The task is to find the strain along [11-20] under uniaxial stress at which the density of Ga3InSe4 (P3m1) reaches 5.261 g/cm³, to within 0.006 g/cm³. Calculations with PBE+D3(BJ) in the unnamed plane-wave code are used to answer it. Runs are limited to -2.4, -1.2, 0, +1.2 and +2.4 %, and no intermediate settings are available.

We began at 0 %, which gives 5.198 g/cm³. It is known that stretching a crystal usually lowers its density. As the present value is too low, the next run uses −2.4 %, which returns 5.265 g/cm³. This meets the target of 5.261 g/cm³ within tolerance. The search is complete after two runs.